**Screening crystals that contain vanadium for a chosen formation energy**

Among 14 crystals that contain vanadium, I looked for one with a formation energy of -0.56 eV/atom (within 0.03 eV/atom), calculating the candidates one after another with PBE+D3(BJ) in VASP. The table below lists the volume per atom for each candidate, taken from earlier calculations.

| candidate | structure | volume per atom (Å³) |
|---|---|---|
| VSn3SeS7 | P3m1 | 21.7 |
| VW3Se4S4 | P-6m2 | 18.3 |
| HfNbVS6 | P3m1 | 18.7 |
| VSnS4 | P-6m2 | 18.9 |
| ZrHfV2S8 | C2/m | 18.8 |
| TaVS4 | P-6m2 | 17.8 |
| ZrHfTaVTe8 | P2/m | 26.5 |
| VInP2Cl2 | Pm | 20.3 |
| VMoTeSeS2 | P3m1 | 19.0 |
| VSn2Se4S2 | Cm | 22.5 |
| TaVMo2O11 | R3m | 14.9 |
| VAlAs2I2 | Amm2 | 25.1 |
| VSnSe3S | Cm | 21.8 |
| ZrVSe2S2 | P3m1 | 20.3 |

Earlier results for crystals that contain vanadium show that those with a larger volume per atom mostly have a higher formation energy, which helps guide the choice of the next candidate.

1. Starting with ZrHfV2S8, the calculation gives -1.25 eV/atom.
2. As the result lies below the target, the search continues with VSn2Se4S2, where the volume per atom is larger at 22.5 Å³, and obtains -0.46 eV/atom.
3. The last two results, joined by a straight line, suggest a volume per atom of about 22.0 Å³. That makes VSnSe3S the next choice, with 21.8 Å³, and it returns -0.50 eV/atom.
4. As the result lies above the target, the search continues with VSn3SeS7, where the volume per atom is smaller at 21.7 Å³, and obtains -0.56 eV/atom.

That matches the target of -0.56 eV/atom, and the search ends after four runs.